At which biaxial strain in the (11-20) plane does the density of SiC (wurtzite) reach 3.089 g/cm³, within 0.007 g/cm³? This is answered with r2SCAN-L calculations in VASP. The available settings are limited to 0, +0.8, +1.6 and +2.4 %.

The first run, at 0 %, gives 3.223 g/cm³. Current result: too high. Because stretching a crystal usually lowers its density, the search moves to +1.6 %. Result: 3.135 g/cm³. A straight line through the last two runs reaches the target at about +2.44 %. The nearest available setting, +2.4 %, gives 3.091 g/cm³. The target is 3.089 g/cm³, and this result is within tolerance. The search ends after three runs.